The strain along [110] under uniaxial stress at which Zn2GaAgSe4 (I-42m) reaches a target density

The question is which strain along [110] under uniaxial stress gives Zn2GaAgSe4 (I-42m) a density of 5.500 g/cm³, within 0.004 g/cm³. It is answered by calculations with PET-OMat-S+D3(BJ), carried out in UPET. Calculations are available only at the following settings: -2.4, -1.2, 0, +1.2 and +2.4 %.

The search begins at 0 %, which gives 5.476 g/cm³. The next run uses -1.2 % and gives 5.497 g/cm³. This choice follows from the value so far being too low, since stretching a crystal usually lowers its density. The result agrees with the target of 5.500 g/cm³ within the tolerance, so the search stops here.